**Screening crystals of space group I4mm for a target formation energy**

Here the question is which of 10 crystals of space group I4mm reaches a formation energy of -0.459 eV/atom, give or take 0.100 eV/atom. The formation energy is computed for one candidate at a time, with PBEsol in VASP.

The following table collects the mean nearest-neighbour distance of the candidates, as obtained in earlier calculations.

```
candidate      mean nearest-neighbour distance (Å)
Pb5TeSe2S2                                    2.91
Sr3ZrTiO7                                     2.13
RbYTiO4                                       2.14
HfTiGe2O6                                     1.96
LaYMgO4                                       2.06
AgAu5Pt6                                      2.78
EuIn2SiGe                                     2.75
MnFe2CoNi6Pd6                                 2.51
TiCoRuSi6                                     2.39
CdCu2GeO4                                     2.01
```

Among crystals of space group I4mm, a larger mean nearest-neighbour distance has mostly gone with a higher formation energy in earlier results. This guides which candidate to try next.

We start with Sr3ZrTiO7, which gives -3.234 eV/atom. This is too low, so we move to a crystal with a larger mean nearest-neighbour distance: AgAu5Pt6, with 2.78 Å. It gives 0.010 eV/atom. From a straight line through the two most recent results, the target corresponds to a mean nearest-neighbour distance of about 2.69 Å. The closest remaining crystal is EuIn2SiGe (2.75 Å), with a result of -0.221 eV/atom. The result lies above the target, so we pick MnFe2CoNi6Pd6, whose mean nearest-neighbour distance of 2.51 Å is smaller. Its result is -0.029 eV/atom. MnFe2CoNi6Pd6 does not follow the rule of thumb, since its result lies further from the target. So the mean nearest-neighbour distance is not all that counts, and the search continues. Since the result is above the target, the next candidate should have a smaller mean nearest-neighbour distance. We choose TiCoRuSi6 (2.39 Å), which gives -0.427 eV/atom. With this result inside the tolerance, the search stops here, after five runs.